Finding the share of Cr replaced by Mo at which NbCr2 (cubic Laves) reaches a chosen formation energy

Calculations with PBEsol in the unnamed code are used to find out which share of Cr replaced by Mo brings the formation energy of NbCr2 (cubic Laves) to -0.03 eV/atom, to within 0.01 eV/atom. It should be kept in mind that runs are possible only at 0, 25, 50, 75 and 100 %.

Starting at 25 %, the calculated value is 0.03 eV/atom.

This is too high, and one run alone does not show which way to go, so a second run is made at 50 %. It gives 0.06 eV/atom.

This moved away from the target, so the next run goes in the other direction, to 0 %. This gives -0.03 eV/atom.

This result is close enough to the target of -0.03 eV/atom, and the search stops after three runs.